We look for a crystal with a change in volume per atom of 3.4 %, give or take 0.2 %, among 14 mercury-doped crystals. The change in volume per atom is computed for one candidate after another, with r2SCAN in VASP.

The table below lists the distance to the site's neighbours for each candidate, taken from earlier calculations.

```
candidate,crystal structure,defect,mean distance to neighbours (Å)
PbTe,rock salt,"Hg-doped, cell of 32 atoms",3.18
ZnMoO4,P2/c,"Hg-doped, cell of 24 atoms",2.29
AlB2,P6/mmm,"Hg-doped, cell of 24 atoms",2.52
Sc3AlN4,R-3m,"Hg-doped, cell of 32 atoms",2.31
In2Pt,antifluorite,"Hg-doped, cell of 24 atoms",2.83
Li3AlH6,R-3,"Hg-doped, cell of 40 atoms",1.92
Al2GaInS6,R3,"Hg-doped, cell of 30 atoms",2.71
AuPd,R-3m,"Hg-doped, cell of 32 atoms",2.86
Na3BiO4,P2/c,"Hg-doped, cell of 32 atoms",2.43
Ti2NbAl9,C2/m,"Hg-doped, cell of 24 atoms",2.88
Al3InSb3As,R3m,"Hg-doped, cell of 32 atoms",2.76
InAgS2,I-42d,"Hg-doped, cell of 32 atoms",2.64
InP,zinc blende,"Hg-doped, cell of 32 atoms",2.55
Al,fcc,"Hg-doped, cell of 27 atoms",2.88
```

For mercury-doped crystals, earlier calculations suggest that the distance to the site's neighbours and the change in volume per atom tend to move in opposite directions: a larger distance to the site's neighbours mostly means a smaller change in volume per atom. That guides which candidate to try.

1. The first candidate is Hg-doped ZnMoO4, and its change in volume per atom comes out as 5.1 %.
2. The result is too high, so the next distance to the site's neighbours should be larger. Hg-doped InP has 2.55 Å. It gives −0.2 %.
3. That is too low, so a crystal with a smaller distance to the site's neighbours is next: Hg-doped Sc3AlN4, whose distance to the site's neighbours is 2.31 Å. It gives 3.5 %.

That matches the target of 3.4 %, and the search ends after three runs.